For Cu3Pt (Cu3Au type), we search for the pressure that gives a mean nearest-neighbour distance of 2.5646 Å within 0.0010 Å, using revTPSS in VASP 6.6.1. The data set contains runs at 0, 2.5, 5 and 7.5 GPa only.

The first run, at 0 GPa, gives 2.5938 Å. Because the value is too high and pressure usually brings the atoms closer together, the search chooses 5 GPa next. That run returns 2.5735 Å. From a linear estimate through the last two points, the target lies near 7.2 GPa. We take 7.5 GPa, the nearest setting, and get 2.5642 Å. With this result inside the tolerance, the search is complete.